Let us find, among 11 crystals of space group P2_1/c, one whose maximum zone-centre phonon frequency without LO shift is 818.5 cm⁻¹ within 30.0 cm⁻¹. We calculate the candidates one by one with PET-OMat-S in UPET 0.3.1.

From earlier calculations we already know the volume per atom of every candidate:

```json
[
  {"candidate": "VWO4", "volume per atom (Å³)": 11.5},
  {"candidate": "ZrS2", "volume per atom (Å³)": 21.0},
  {"candidate": "CoAuTe4", "volume per atom (Å³)": 24.4},
  {"candidate": "MnRhS4", "volume per atom (Å³)": 14.3},
  {"candidate": "La2SnPbS6", "volume per atom (Å³)": 25.8},
  {"candidate": "TaFeO4", "volume per atom (Å³)": 11.5},
  {"candidate": "Al9Pt2", "volume per atom (Å³)": 16.7},
  {"candidate": "SrVAs2", "volume per atom (Å³)": 27.4},
  {"candidate": "MgNiTe4", "volume per atom (Å³)": 25.9},
  {"candidate": "Rb2SrPbBr6", "volume per atom (Å³)": 40.0},
  {"candidate": "TaVO4", "volume per atom (Å³)": 11.6}
]
```

For crystals of space group P2_1/c, earlier results show the volume per atom and the maximum zone-centre phonon frequency without LO shift mostly moving in opposite directions, so a larger volume per atom suggests a lower maximum zone-centre phonon frequency without LO shift. That guides our choice.

Starting with MnRhS4, we get 405.8 cm⁻¹. This is too low, so a crystal with a smaller volume per atom is chosen next: TaFeO4, with a volume per atom of 11.5 Å³. It gives 833.6 cm⁻¹. This crystal fits the target, and the search is done.